Matching a wanted mean nearest-neighbour distance across crystals of space group R3m

The question here is which of 10 crystals of space group R3m has a mean nearest-neighbour distance of 2.31 Å, within 0.02 Å. The mean nearest-neighbour distance is calculated for one candidate at a time with GFN1-xTB in tblite.

The following table lists the known mean atomic mass of each candidate.

| candidate | mean atomic mass (u) |
|---|---|
| Ga7As5N2 | 63.6 |
| SiGe2Sn | 73.0 |
| Ti6VC2N5 | 30.9 |
| Al5As3P2 | 42.2 |
| Al3GaBAs5 | 53.6 |
| Ge3C2 | 48.4 |
| B5SbAs3P | 43.2 |
| Si5Ge4Sn | 55.0 |
| AlGa4As4P | 63.7 |
| Al4GaP5 | 33.3 |

Among crystals of space group R3m, earlier results show that those with a higher mean atomic mass mostly have a larger mean nearest-neighbour distance. This guides the choice of the next candidate.

For Ge3C2, the first crystal calculated, the mean nearest-neighbour distance is 1.97 Å. Since the result lies below the target, a crystal with a higher mean atomic mass is taken next: SiGe2Sn, at 73.0 u, which gives 2.51 Å. Following a straight line through the previous two results, the target should lie at a mean atomic mass near 63.9 u. Of the crystals not yet calculated, AlGa4As4P (63.7 u) is closest, giving 2.46 Å. With the last result too high, Si5Ge4Sn is chosen next for its lower mean atomic mass of 55.0 u. Its calculation gives 2.46 Å. This is too high, so the next candidate should have a lower mean atomic mass. The choice is Al3GaBAs5, whose mean atomic mass is 53.6 u, and it gives 2.32 Å. This crystal is therefore the one the search was looking for, and the search ends after five runs.